Calculations with r2SCAN, run in the unnamed plane-wave code, are made one candidate at a time to find which of 16 crystals of three elements reaches a mean nearest-neighbour distance of 2.3144 Å, within 0.0400 Å. For every candidate, the mean atomic mass is known in advance and given below.

| candidate | mean atomic mass (u) |
|---|---|
| LaIr2Si2 (I4/mmm) | 115.9 |
| Fe5Co4Pt (P4/mmm) | 71.0 |
| SrTe2O6 (Cmcm) | 48.8 |
| Cd4TeSe3 (P3m1) | 101.8 |
| DyPt2Si2 (P4/nmm) | 121.8 |
| Al3BN4 (Cmc2_1) | 18.5 |
| Rb3W2Cl9 (P6_3/mmc) | 67.4 |
| TiAl5Co (P4/mmm) | 34.5 |
| ZnSiN2 (P2_1/c) | 30.4 |
| Zr4NbN5 (R-3m) | 52.8 |
| NiRu3Si8 (Pm-3m) | 48.9 |
| ZnCO3 (R-3c) | 25.1 |
| YScCu2 (P4/mmm) | 65.2 |
| InPt5Si (P4/mmm) | 159.8 |
| Sc4AlN5 (I4/mmm) | 27.7 |
| Al5CoRu4 (P4/mmm) | 59.8 |

The choice here is guided by earlier results for crystals of three elements: a higher mean atomic mass mostly comes with a larger mean nearest-neighbour distance. The search begins with SrTe2O6. Its mean nearest-neighbour distance is 1.9988 Å. The value falls short of the target, so the next choice is Fe5Co4Pt, whose mean atomic mass is higher at 71.0 u. Its result is 2.4776 Å. A linear estimate based on the last two results points to a mean atomic mass of about 63.4 u, and YScCu2, the nearest remaining candidate at 65.2 u, yields 2.9050 Å. For YScCu2, the result moved away from the target. This shows that the mean atomic mass is not the whole story. The search goes on from here. Since the value is too high, we turn to NiRu3Si8, with a lower mean atomic mass of 48.9 u. The result is 2.3367 Å. This crystal is the one that was looked for, and the search ends here.